# Crystals that contain nickel screened for a given density

This search went through 9 crystals that contain nickel to find one with a density of 11.23 g/cm³, within 0.20 g/cm³, with the density obtained for each candidate in turn from PBEsol calculations in VASP. The known mean atomic mass of each candidate is given below.

```
candidate,structure,mean atomic mass (u)
CoNiSi2,P2_1,43.45
Mn2Ni3Pt3,P4mm,108.90
CoNi4PdSi12,Cmmm,40.95
NiRu2Mo,P2/m,89.20
NiCu2Ag3Bi2,R3m,115.92
NiPdSi2,Pmm2,55.32
FeNiN,P4/mmm,42.85
Fe3Ni2Rh,P3m1,64.64
Ti2NiPtSn2,R3m,97.82
```

The choice of the next candidate followed earlier results for crystals that contain nickel, in which a higher mean atomic mass was mostly accompanied by a higher density.

The calculation for the first candidate, Mn2Ni3Pt3, gave 14.18 g/cm³. With the result too high, we chose Fe3Ni2Rh, whose mean atomic mass of 64.64 u was lower. Its calculation gave 9.26 g/cm³. Drawing a straight line through the last two results gave a mean atomic mass of about 82.36 u for the target. We chose NiRu2Mo, whose mean atomic mass of 89.20 u was nearest among those left, and obtained 11.12 g/cm³. With this result close enough to 11.23 g/cm³, the search among the crystals was complete.